Choosing among crystals that contain cadmium by Young's modulus

Which of 13 crystals that contain cadmium has a Young's modulus of 74 GPa, to within 2 GPa? The Young's modulus is calculated for one candidate at a time, with Stillinger-Weber in LAMMPS. For each candidate the mean nearest-neighbour distance is known from earlier work, and the values are shown below.

| candidate | structure | mean nearest-neighbour distance (Å) |
|---|---|---|
| Zn2Cd3Te2Se2S | Cm | 2.540 |
| Zn3CdSeS3 | Pm | 2.383 |
| CdHg2SeS2 | Cmc2_1 | 2.547 |
| Cd4Te2SeS | Pmm2 | 2.637 |
| Zn3CdTe2Se2 | P3m1 | 2.552 |
| Zn3Cd3Te2Se3S | Cm | 2.506 |
| Zn2Cd2TeSe2S | P31m | 2.499 |
| Zn4CdHgS6 | Pm | 2.376 |
| ZnCd9Hg2S12 | Cm | 2.489 |
| Cd4HgTe5 | Cm | 2.802 |
| ZnCd3HgS5 | Cm | 2.457 |
| Zn5CdSe2S4 | P3m1 | 2.376 |
| ZnCd2Hg3Te6 | P3m1 | 2.754 |

Earlier results for crystals that contain cadmium show that those with a larger mean nearest-neighbour distance mostly have a lower Young's modulus, and we use this to guide the choice.

We start with Zn4CdHgS6. Its Young's modulus is calculated to be 84 GPa. This is too high, so the next candidate should have a larger mean nearest-neighbour distance: ZnCd3HgS5, with 2.457 Å. It gives 85 GPa. The result for ZnCd3HgS5 moved away from the target, against the rule of thumb, so the mean nearest-neighbour distance is not all that matters. The search continues. Since the value is too high, we try Zn3CdTe2Se2, whose mean nearest-neighbour distance is larger at 2.552 Å. The result is 74 GPa. This crystal meets the requirement, so no further candidates need to be checked.